### YNiSb (half-Heusler): setting the Debye temperature by way of the share of Ni replaced by Pt

We want the share of Ni replaced by Pt at which YNiSb (half-Heusler) has a Debye temperature of 238.9 K, give or take 2.0 K. To find it we run SevenNet-l3i5 calculations with SevenNet. We're limited here, because the only settings available for a run are 0, 25, 50, 75 and 100 %.

We start at 0 %, which gives 268.4 K.

The first run lay at the limit of the available settings, and its value is too high. Of the settings left, 50 % is taken next. The result is 243.6 K.

That moved the right way but not far enough, so we go further, to 75 %, and get 238.2 K.

That is close enough, and with three runs made the search is finished.